Reaching a set minimum direct gap in ZrHfO4 (P4/mmm) by varying the pressure

Goal: find the pressure at which ZrHfO4 (P4/mmm) has a minimum direct gap of 3.487 eV (±0.005 eV). All runs used PBE in CP2K 2026.2. Runs are only available at 0, 2, 4 and 8 GPa.

First run at 0 GPa, result 3.463 eV. Since the starting run used an extreme setting and fell short, everything left lies on one side of it. 2 GPa is next and gives 3.487 eV. This is within the tolerance, and the search is done.